### Search for the strain along [111] under uniaxial stress that gives SrTiO3 (cubic perovskite) a target minimum direct gap

At which strain along [111] under uniaxial stress does SrTiO3 (cubic perovskite) have a minimum direct gap of 1.787 eV? A deviation of up to 0.020 eV is accepted. The search uses LDA calculations run in VASP. The set of accessible settings is limited to -4.5, -3, -1.5 and 0 %.

The search starts at 0 %. The result is 2.137 eV.

Step one took the extreme setting. The value came out too high. This leaves settings on a single side. -1.5 % is chosen next. The result is 2.029 eV.

Drawing a straight line through the last two runs puts the target at about -4.9 %. The run is made at -4.5 %, as close as possible. It gives 1.790 eV.

This value is within the tolerance around the target of 1.787 eV. The search is complete after three runs.